The search ran over 10 crystals of space group R3m that contain carbon, looking for a minimum direct gap of 1.6 eV within 0.1 eV. Candidates were calculated one after another with r2SCAN in the unnamed plane-wave code. Before any of this, the crystal structures had been relaxed with PBE.

This was the mean atomic mass we already knew for each candidate:

```
candidate  mean atomic mass (u)
Si4PbC5                    38.0
Si4GeC5                    24.5
K4ZnSeC                    44.7
SiC                        20.0
Si4SnC5                    29.1
Si6SnC7                    26.5
HfSi6C7                    30.8
SnC                        65.4
Si6GeC7                    23.2
ZrSi4C5                    26.4
```

Earlier work on crystals of space group R3m that contain carbon had shown that a higher mean atomic mass mostly meant a smaller minimum direct gap, so we chose accordingly.

The first candidate was Si6SnC7, and its minimum direct gap came out as 2.8 eV. That was too high, so the next crystal had a higher mean atomic mass. It was Si4PbC5, with 38.0 u, and it gave 1.2 eV. Joining the last two results with a straight line, we put the target at a mean atomic mass of roughly 35.1 u. We took HfSi6C7, the closest one left at 30.8 u, and got 1.6 eV. This was the crystal we wanted, so we stopped there.